Finding the pressure at which Ti3NbSi2Ge2 (Pmmm) has the wanted volume per atom

For Ti3NbSi2Ge2 (Pmmm), the task is to tune the pressure until the volume per atom is 15.29 Å³, within 0.08 Å³. Each setting is calculated with MACE-MPA-0 in MACE. Only the settings 0, 4, 8 and 16 GPa are available for runs.

A first run at 0 GPa yields 15.81 Å³. Our current value was too high. Physics helps here: pressure lowers the volume per atom. That fixes the side of the next setting, 8 GPa, and the run there gave 14.93 Å³. A linear estimate from the two most recent runs gives about 4.7 GPa. The nearest available setting is 4 GPa, which yields 15.33 Å³. The value is within the tolerance, and we stopped the search at this point, after three runs in total.